**Locating the pressure at which AlInAsP (Pmm2) reached the desired minimum optical phonon frequency**

The question was at which pressure the minimum optical phonon frequency of AlInAsP (Pmm2) would reach 69.0 cm⁻¹, within 0.7 cm⁻¹. Calculations with PBEsol in VASP were used to answer it. No settings other than 0, 1.5, 3 and 6 GPa could be used for the runs.

Starting at 0 GPa, the calculation gave 76.2 cm⁻¹.

The first run used the extreme setting at one end of the available range, and its value was already too high. Only settings on one side of it could therefore bring the value down, and the next run used 3 GPa, which gave 69.3 cm⁻¹. It fell within the tolerance, so the search stopped at this point.